# Volume per atom of Mg5HgTe5S (Cm) as a function of share of Te replaced by Se

The search determines the share of Te replaced by Se at which the volume per atom of Mg5HgTe5S (Cm) reaches 30.627 Å³ to within 0.300 Å³, using MACE-MPA-0 calculations in MACE. The computed data cover only the settings 0, 40, 60, 80 and 100 %.

The search starts at 80 %, with 28.313 Å³. The result falls short of the target, and a single run fixes no direction, so a trial at 60 % is made, giving 29.379 Å³. By a straight line through the two latest runs, the target lies at about 37 %, so 40 % is next, giving 30.457 Å³. The target of 30.627 Å³ is thus met within the tolerance.